# Screening crystals of three elements for a crystal with a given volume per atom

Which of 13 crystals of three elements has a volume per atom of 9.20 Å³, within 0.60 Å³? We calculate the volume per atom one candidate at a time with PBEsol+U in VASP 6.6.1. For each candidate, the mean atomic mass is known in advance:

```json
[
  {"candidate": "SnSiO4", "structure": "F-43m", "mean atomic mass (u)": 35.13},
  {"candidate": "HgPbS2", "structure": "P3m1", "mean atomic mass (u)": 117.98},
  {"candidate": "ZnCdO2", "structure": "P4/mmm", "mean atomic mass (u)": 52.45},
  {"candidate": "ZnPtF6", "structure": "R-3", "mean atomic mass (u)": 46.81},
  {"candidate": "CaBe3O4", "structure": "I-42m", "mean atomic mass (u)": 16.39},
  {"candidate": "TiIr3O8", "structure": "C2/m", "mean atomic mass (u)": 62.71},
  {"candidate": "LiZnAs", "structure": "half-Heusler", "mean atomic mass (u)": 49.08},
  {"candidate": "Cr2CdSe4", "structure": "spinel", "mean atomic mass (u)": 76.04},
  {"candidate": "MgCoF4", "structure": "Cmmm", "mean atomic mass (u)": 26.54},
  {"candidate": "MgZnO2", "structure": "P-6m2", "mean atomic mass (u)": 30.42},
  {"candidate": "CdCoF4", "structure": "Cmmm", "mean atomic mass (u)": 41.22},
  {"candidate": "CaSO4", "structure": "F-43m", "mean atomic mass (u)": 22.69},
  {"candidate": "MgCO3", "structure": "R-3c", "mean atomic mass (u)": 16.86}
]
```

Earlier results for crystals of three elements point to a trend. A higher mean atomic mass mostly comes with a larger volume per atom, so we pick candidates accordingly.

The first candidate is CaSO4, with a volume per atom of 25.21 Å³. That result is too high, so a crystal with a lower mean atomic mass comes next: CaBe3O4, whose mean atomic mass is 16.39 u. It gives 8.64 Å³. This crystal meets the target, and the search ends after two runs.